### Selecting among crystals that contain palladium by Debye temperature

Among 10 crystals that contain palladium, one with a Debye temperature of 143.3 K, within 8.0 K, is wanted. Calculations with PET-MAD-S 1.6 in UPET treat one candidate at a time.

For each candidate, the volume per atom is already known from previous calculations. The table below shows these values.

| candidate | structure | volume per atom (Å³) |
|---|---|---|
| YPd2Si2 | I4/mmm | 16.923 |
| PdPb4 | Ccce | 27.997 |
| AgPd3 | Cu3Au type | 15.522 |
| InAuPd2 | P-3m1 | 17.262 |
| La2Pd3IrSi4 | P4mm | 18.167 |
| Li3AgPd2H4 | Amm2 | 10.277 |
| VPdPt | Pmmm | 14.238 |
| YCdPd | half-Heusler | 24.384 |
| CoPdSeO | R3m | 13.809 |
| La2Ga4Pd3Ir | P4mm | 19.409 |

Among crystals that contain palladium, a larger volume per atom has in earlier results mostly gone together with a lower Debye temperature. The search draws on this tendency. The first candidate is YPd2Si2. Its Debye temperature comes out as 368.8 K. The value lies above the target. A larger volume per atom is called for, and PdPb4, at 27.997 Å³, gives 114.2 K. Too low a result points to a crystal with a smaller volume per atom. The choice is YCdPd, with 24.384 Å³. It yields 142.4 K. The tolerance is satisfied. The search ends with this crystal.